**Which of the crystals of space group P4/mmm has the wanted formation energy**

We look for a formation energy of -2.9342 eV/atom, within 0.1000 eV/atom, among 12 crystals of space group P4/mmm. The candidates are calculated one after the other with PBEsol, run in Quantum ESPRESSO. Earlier calculations give the mean nearest-neighbour distance of each candidate. The table below lists these values.

```
candidate	mean nearest-neighbour distance (Å)
ZrHfN2	2.26
SrCaTi2O6	2.09
Zr2Ta2PC2N	2.24
BaCa2PbO	2.71
Ca2Ir2O5	2.11
TaAl	2.80
MgZr2Ti	2.98
Zr2PC	2.48
BaCaTa2O6	2.17
Ga2RhRu	2.59
NaAgCl2	2.75
BaZr2PbO6	2.25
```

Earlier results for crystals of space group P4/mmm show that those with a larger mean nearest-neighbour distance mostly have a higher formation energy. We use this to guide the choice.

1. The search opens with MgZr2Ti, whose formation energy turns out to be -0.0024 eV/atom.
2. The value is above the target. We therefore choose BaCaTa2O6, which has a smaller mean nearest-neighbour distance of 2.17 Å, and obtain -2.9262 eV/atom.

This crystal meets the target of -2.9342 eV/atom. The search took two runs.